We look for a crystal among 11 crystals of four elements whose minimum direct gap is 0.339 eV, to within 0.080 eV. Each candidate is calculated in turn, using LDA in CP2K 2026.2. The geometries used here come from an earlier relaxation with rVV10.

For every candidate, the mean atomic mass is known in advance. It is listed below.

```
candidate     structure  mean atomic mass (u)
Sn2Pb6Te3Se5         Pm                   141
AlGa2B2N5          Imm2                    26
GaInBN3            Amm2                    40
Ge4Sn4TeSe7          Pm                    90
ScGe2SbSe5         P3m1                    79
Al4B4PN7             Pm                    18
ScGaBN3            Amm2                    28
GaB3P2N2           Pmm2                    24
ScGe2SbS5          P3m1                    52
AlGaBN3            Amm2                    25
ScGe2SbTe5         P3m1                   106
```

Earlier results indicate a rule for crystals of four elements. Those with a higher mean atomic mass mostly show a smaller minimum direct gap. The search relies on this rule.

1. The search begins with ScGe2SbSe5, which gives a minimum direct gap of 0.647 eV.
2. This is too high. A crystal with a higher mean atomic mass is next: ScGe2SbTe5, with 106 u. It gives 0.436 eV.
3. The result exceeds the target. So we choose Sn2Pb6Te3Se5, whose mean atomic mass is higher at 141 u. Its result is 0.212 eV.

The search does not find the wanted crystal. Its mean atomic mass is expected between 106 u and 141 u, according to the results and the guiding rule. No untried candidate has a mean atomic mass in that interval. The best result so far belongs to ScGe2SbTe5, with 0.436 eV. This conclusion rests on three runs in total.